Calculations with MEAM in LAMMPS were made to find at which strain along [010] under uniaxial stress the density of Fe3Co (Cmmm) would come to 8.029 g/cm³, with a tolerance of 0.009 g/cm³. Only the settings -3, -1.5, 0, +1.5 and +3 % were open to calculation.

A first run was made at 0 %. It gave 8.130 g/cm³.

So far the result had been too high. It is known that stretching a crystal usually lowers its density. The search therefore moved to +3 %, and this gave 8.026 g/cm³. This lay within the tolerance of the target, and the search ended there after two runs.